Screening crystals of two elements for a given volume per atom

The aim is to find, among 14 crystals of two elements, one whose volume per atom equals 10.7 Å³ within 1.0 Å³. Candidates are calculated one at a time with r2SCAN+D4, using VASP.

The table below gives the known mean atomic mass for every candidate.

```
candidate,structure,mean atomic mass (u)
RbCl,rock salt,60.46
GaSe,C2/m,74.35
SiC,Pmma,20.05
Al3Cu,Cu3Au type,36.12
GaP,zinc blende,50.35
Li3Au,Fm-3m,54.45
BSb,zinc blende,66.28
Li2Se,antifluorite,30.95
B6P,R-3m,13.69
Bi2Te3,R-3m,160.15
In2O,Pn-3m,81.88
K2O,antifluorite,31.40
LaHg2,P6/mmm,180.03
BiBr,C2/m,144.44
```

Earlier results for crystals of two elements show that those with a higher mean atomic mass mostly have a larger volume per atom. This guides the choice of candidates.

For BSb, the first candidate, the volume per atom comes out as 18.0 Å³. The value is too high. We therefore turn to SiC, whose mean atomic mass is lower at 20.05 u, and obtain 10.5 Å³. This crystal meets the target, and no further candidates are examined.